### Screening crystals that contain phosphorus for a target lattice thermal conductivity at 300 K

Which of 14 crystals that contain phosphorus reaches a lattice thermal conductivity at 300 K of 27.43 W/(m K) within 2.00 W/(m K)? We answer this by calculating each candidate in turn with PET-OMAD-S+D3(BJ) in UPET 0.3.1. For every candidate, we know the mean atomic mass in advance, as the table shows.

```
candidate          mean atomic mass (u)
Al2GaInP4 (I-42m)                    45
BP (zinc blende)                     21
Ga8SbP7 (F-43m)                      56
AlInP2 (P-4m2)                       51
Al2GaP3 (Imm2)                       36
Ga8Sb7P (F-43m)                      90
GaAlP2 (P3m1)                        40
AlGaIn4P6 (P3m1)                     62
Al2SbP (P-4m2)                       52
MgGeP2 (I-42d)                       40
Ga2SbP (P-4m2)                       73
BPO4 (I-4)                           18
InP (zinc blende)                    73
Al5GaP6 (P-4m2)                      33
```

Earlier work on crystals that contain phosphorus shows the lattice thermal conductivity at 300 K mostly falling as the mean atomic mass rises, so candidates with a higher mean atomic mass are expected to have a lower lattice thermal conductivity at 300 K.

Our first calculation, on BP, returns 475.94 W/(m K). The result exceeds the target. We therefore pick Ga8Sb7P, whose mean atomic mass is higher at 90 u, and obtain 15.29 W/(m K). The value falls short, so we move to Ga2SbP, with a lower mean atomic mass of 73 u. It returns 22.81 W/(m K). A linear estimate from the last two results suggests a mean atomic mass of about 63 u. Among those left, AlGaIn4P6 is nearest, at 62 u. Its result is 24.07 W/(m K). A linear estimate from the last two results suggests a mean atomic mass of about 33 u. Among those left, Al5GaP6 is closest with 33 u. Its result is 40.94 W/(m K). From a linear estimate, the target lies at a mean atomic mass of about 56 u. Among the candidates left, Ga8SbP7 is closest with 56 u, giving 28.74 W/(m K). The search therefore ends with this crystal after six runs.